A step-by-step screen of crystals that contain yttrium for a wanted volume per atom

This search asks which of 10 crystals that contain yttrium reaches a volume per atom of 23.482 Å³, with a tolerance of 0.400 Å³. The calculations use MS2 in VASP and treat the candidates one by one.

The following table lists the candidates together with their mean atomic mass, which is already known.

```
candidate,mean atomic mass (u)
YPbS2 (P4/mmm),90.06
YRh3B (Pm-3m),81.69
YAlRh3 (cubic perovskite),84.92
Y3AlO (Pm-3m),61.94
Y3InO (Pm-3m),79.51
Cs2Y2S3O (Pm),69.48
YHg2 (P6/mmm),163.36
Y2ScInN4 (I-4m2),49.20
LuYAl2O6 (R32),41.38
Y2AlInN4 (I-4m2),46.96
```

We can let earlier results guide the search. Among crystals that contain yttrium, those with a higher mean atomic mass have mostly also shown a larger volume per atom.

We begin with YAlRh3, whose volume per atom comes out as 17.828 Å³. That falls short of the target, so we move to a higher mean atomic mass and calculate YPbS2 (90.06 u). The result is 23.593 Å³. This crystal therefore meets the target of 23.482 Å³ within the tolerance, and the search stops after two runs.